Tuning the density of Ga2InAs3 (I-4m2) through the biaxial strain in the (001) plane

The density of Ga2InAs3 (I-4m2) should come to 5.345 g/cm³, within 0.009 g/cm³. I searched for the biaxial strain in the (001) plane that does this, using PET-OMAD-S in UPET. The calculations can only be done at -1.2, 0, +1.2 and +2.4 %, so those are the values to pick from.

The first run, at 0 %, gave 5.411 g/cm³.

The value is too high. From physics, stretching a crystal usually lowers its density. So the next run uses +1.2 %. The result is 5.351 g/cm³.

This lies within the tolerance of the target. The search took two runs.